Tuning the minimum direct gap of CdTe (zinc blende) by shear strain between [001] and [110]

The question here is which shear strain between [001] and [110] gives CdTe (zinc blende) a minimum direct gap of 1.73 eV, within 0.01 eV, and we settled it with B3LYP calculations in PySCF. Each structure was first relaxed with HSE06, and these calculations started from the result. The available runs are restricted to 0, +1.5, +3 and +4.5 %, and intermediate settings were not computed.

The first run, at +4.5 %, gives 1.65 eV. With the first run at an extreme setting giving too low a value, there was only one way to go, and +1.5 % was run next, giving 1.73 eV. This is within the tolerance, which ends the search after two runs.